We require the pressure that brings the change in volume per atom of HfWMo2N4 (P3m1) to -1.439 % (tolerance 0.100 %). Runs were made with VASP at the r2SCAN level. Runs are limited to 2.5, 5, 7.5 and 10 GPa, and no intermediate settings are available.

The initial run was made at 7.5 GPa and gave -2.093 %. The result falls short of the target, but one run cannot show the trend. A second run at 2.5 GPa gives -0.732 %. Drawing a straight line through the two most recent results puts the target near 5.1 GPa. At 5 GPa, the closest available setting, the result is -1.427 %. This meets the target of -1.439 % within tolerance. The search is complete after three runs.

For reference, all runs are tabulated below in chronological order.

```
pressure (GPa)	change in volume (%)
7.5	-2.093
2.5	-0.732
5	-1.427
```